At which strain along [0001] under uniaxial stress does the transverse strain of Al3AsPN (P3m1) come to −0.7 %, within 0.1 %? This is answered with calculations using PET-OMat-S+D3(BJ) in UPET 0.3.1. The choice is limited to -2.4, -1.2, +1.2 and +2.4 %, because runs were possible only at these settings.

Starting at +1.2 % gives a value of −0.4 %. Up to this point the value was too high. It is known that a crystal that is stretched in one direction usually shrinks across it, so the search moved to +2.4 % and obtained −0.7 %. The difference from the target is within the tolerance, and the search was complete after two runs.